**Locating a desired value of formation energy among crystals of space group Cm that contain nitrogen**

Among 17 crystals of space group Cm that contain nitrogen, a crystal with a formation energy of -1.749 eV/atom, within 0.090 eV/atom, was sought by calculating the formation energy of one candidate after another with MACE-MPA-0+D3(BJ) in MACE 0.3.16. The volume per atom of each candidate is known from earlier calculations and is listed in the following table.

```
candidate,volume per atom (Å³)
Hf2N2O,11.7
ZrTi5N4O6,12.0
Zr3Hf3S2N6O,13.3
YSc4In2N7,12.1
Ga3AlN4,11.2
Al4Ga4PN7,12.0
Ga2AsN,16.3
Zr3Hf3SN6O2,12.6
ZrHfN2O,12.0
YAlGaN3,12.7
Ga4N3Cl3,19.5
MgGe2SnN4,13.3
Al3GaIn2N6,12.1
CdGe2SnN4,13.7
ZrHfSN2,13.9
ZrHf5N6O3,11.8
Y2Sc3InN6,12.5
```

In earlier results for crystals of space group Cm that contain nitrogen, the volume per atom and the formation energy mostly rise together, and this relation guided which candidate came next. The search begins with ZrTi5N4O6, which gives -2.506 eV/atom. As the value is below the target, ZrHfSN2 is chosen next for its larger volume per atom of 13.9 Å³, and it gives -1.762 eV/atom. Its result meets the target of -1.749 eV/atom within the tolerance, which identifies it as the crystal sought.